# The shear strain between [001] and [110] at which NbAs (I4_1md) reaches a chosen mean nearest-neighbour distance

The task is to find the shear strain between [001] and [110] at which the mean nearest-neighbour distance of NbAs (I4_1md) reaches 2.5904 Å, within 0.0008 Å. We answer it with PET-OMat-S+D3(BJ) calculations in UPET 0.3.1. Here the available settings are 0, +1.12, +2.25 and +3.38 %, and results exist for no others.

At +2.25 %, the first run gives a value of 2.5949 Å.

That lies above the target. To learn which way to move, we add a run at 0 %, which gives 2.6052 Å.

On a straight line through the last two points, the target lies at about +3.2 %. The closest setting we can use is +3.38 %, and there the result is 2.5902 Å.

The result agrees with 2.5904 Å to within the tolerance, and no further runs are needed.